## The minimum direct gap across crystals that contain tungsten: a search for one value

Among 14 crystals that contain tungsten, we look for one with a minimum direct gap of 1.69 eV, within 0.06 eV. We calculate candidates one by one with vdW-DF-cx in SIESTA 5.4.2.

The table lists the mean atomic mass of each candidate, which we already know.

```
candidate  structure  mean atomic mass (u)
W4Te3S5           Pm                106.54
Sr2CaWO6       Fm-3m                 49.52
WMoSe4         P-3m1                 99.28
ZnWO4           P2/c                 52.20
WTe2        P6_3/mmc                146.35
WS2              R3m                 82.65
WS2         P6_3/mmc                 82.65
WTeSe         P6_3mc                130.14
W2Se3S          P3m1                106.11
WMo3Se2S6       Pmm2                 68.50
WSeS          P6_3mc                 98.29
WSe2        P6_3/mmc                113.93
WTeS             R3m                114.50
Li2HfWO6          R3                 47.22
```

Earlier results for crystals that contain tungsten show that those with a higher mean atomic mass mostly have a smaller minimum direct gap. We use this to guide the choice.

Our first choice, WTeS, yields 1.48 eV. The result falls short, so we pick W2Se3S, whose mean atomic mass is lower at 106.11 u. We obtain 1.31 eV. The result for W2Se3S moves away from the target, against the rule of thumb, so the mean atomic mass does not decide everything. We need a higher value, so we choose WS2 (R3m), with a lower mean atomic mass of 82.65 u. Its result is 1.95 eV. A straight line through the last two results puts the target at a mean atomic mass of about 92.18 u. Of the candidates left, WSeS comes nearest (98.29 u), and it gives 1.73 eV. WSeS meets the target with 1.73 eV, after four runs.